**Search over share of Hf replaced by Ti for a target formation energy in HfSe2 (P2_1/c)**

We run the unnamed code with r2SCAN at several values of the share of Hf replaced by Ti until the formation energy of HfSe2 (P2_1/c) lies within 0.0100 eV/atom of -1.1641 eV/atom. We restrict the calculations to the settings 0, 25, 50, 75 and 100 %, since the setup admits no others.

The first run, at 50 %, gives -1.2382 eV/atom. We are below the target and do not yet know the direction, so we probe 0 %. The result is -1.3949 eV/atom.

The last two runs define a line that meets the target at roughly 74 %. We take the nearest setting, 75 %, and get -1.1686 eV/atom. The result meets the target of -1.1641 eV/atom within the tolerance, so the search stops here.